The pressure required for a chosen mean nearest-neighbour distance in CoCuAg (Imm2)

Our task is to locate the pressure that brings the mean nearest-neighbour distance of CoCuAg (Imm2) to 2.5740 Å, within 0.0020 Å, by means of PET-OMat-S calculations in UPET. Only the settings 0, 3, 6 and 9 GPa may be used for runs. Intermediate values are not accessible.

At 0 GPa, the initial run gives 2.5871 Å.

We know from physics that pressure usually brings the atoms closer together. With the present value too high, the appropriate next setting is 3 GPa, and the calculation there gives 2.5734 Å. This agrees with the target within the tolerance, and the search concludes.